### Screening crystals that contain cadmium for a target effective electron mass

To find which of 12 crystals that contain cadmium reaches an effective electron mass of 0.370 mₑ within 0.020 mₑ, candidates are calculated in turn with PBEsol in VASP.

For each candidate, the band gap has been computed before. The following table lists these values.

```
candidate          structure  band gap (eV)
Mg3CdSe4                  Cm            1.9
HfCdSi2O7                 C2            3.7
Mg2Cd2SeS3                Cm            1.8
LiCdP           half-Heusler            0.7
Cd5SeS4                 Imm2            0.8
Na2CdSnS4              I-42m            1.9
Sc2AlGaCd2O8              Pm            2.0
BaCdW2O8                 I-4            2.7
CdHg3Pb2Te4Se2            Cm            0.5
Ca2MgCd2HgO6              Cm            0.8
Be4CdS5                I-4m2            2.6
ZnCd5SeS5                 P2            1.0
```

In earlier results for crystals that contain cadmium, candidates with a larger band gap have mostly had a larger effective electron mass. This is used here to narrow the choice.

1. The first calculation, for Ca2MgCd2HgO6, yields an effective electron mass of 0.273 mₑ.
2. The value is below the target. The next candidate therefore has a larger band gap: ZnCd5SeS5, at 1.0 eV, gives 0.108 mₑ.
3. Against the rule of thumb, ZnCd5SeS5 gave a value further from the target. The band gap alone does not decide the outcome, and the search goes on. To raise the value toward the target, we move to a larger band gap with Sc2AlGaCd2O8, whose band gap is 2.0 eV. Its result is 0.374 mₑ.

This is the crystal the search was looking for, so no further candidates need to be checked.